The biaxial strain in the (001) plane at which WO3 (ReO3 type) reaches the wanted maximum zone-centre phonon frequency without LO shift

To find the biaxial strain in the (001) plane that gives WO3 (ReO3 type) a maximum zone-centre phonon frequency without LO shift of 542.9 cm⁻¹ (within 1.0 cm⁻¹), I ran GPAW with PBE at several settings. The calculations can only be done at -1.5, -0.75, 0, +0.75 and +1.5 %, so those are the values to pick from.

The first run, at 0 %, gave 549.2 cm⁻¹. The value was too high. With one point I didn't know the direction, so I tried -0.75 %. That gave 575.6 cm⁻¹. Wrong direction. I went to the other side, to +0.75 %, and got 546.4 cm⁻¹. The step helped but fell short. So I went further, to +1.5 %. That gave 543.3 cm⁻¹. This lies within the tolerance of the target. The search took four runs.